Using GPAW at the PBEsol level, we searched for the strain along [010] under uniaxial stress giving TiSi2 (Fddd) a density of 4.159 g/cm³, within 0.005 g/cm³. We can carry out calculations at -1, 0, +1 and +2 %, and at no other settings.

The first run, at +1 %, gives 4.122 g/cm³. Stretching a crystal usually lowers its density, as is well established. With the value too low, the search moves to −1 % and obtains 4.195 g/cm³. The last two points, joined by a straight line, meet the target at about 0.0 %. We used 0 %, the nearest setting, which gives 4.159 g/cm³. Close enough to 4.159 g/cm³, so the search is complete.

The runs described above are listed below in the order in which they were carried out.

\begin{tabular}{lr}
\hline
strain (\%) & density (g/cm³) \\
\hline
1 & 4.122 \\
-1 & 4.195 \\
0 & 4.159 \\
\hline
\end{tabular}